# Finding the biaxial strain in the (001) plane at which Sr2MgWO6 (Fm-3m) reaches a target density

Calculations with PET-MAD-S 1.6 in UPET are used to find the biaxial strain in the (001) plane at which the density of Sr2MgWO6 (Fm-3m) equals 6.396 g/cm³ to within 0.020 g/cm³. Within this work, runs are possible at 0, +1.2, +2.4 and +3.6 % and at no other settings.

The first run, at 0 %, gives 6.434 g/cm³. It is known that stretching a crystal usually lowers its density. With the present value too high, the next run therefore uses +2.4 %, which yields 6.222 g/cm³. With the target bracketed by the runs at 0 % and +2.4 %, the setting +1.2 % in between is chosen next. The result is 6.329 g/cm³. Neither of the adjacent settings 0 % and +1.2 % meets the tolerance, although the target of 6.396 g/cm³ lies between their results. The closest result belongs to 0 %, with 6.434 g/cm³. A linear estimate between the two puts the crossing at roughly +0.4 %.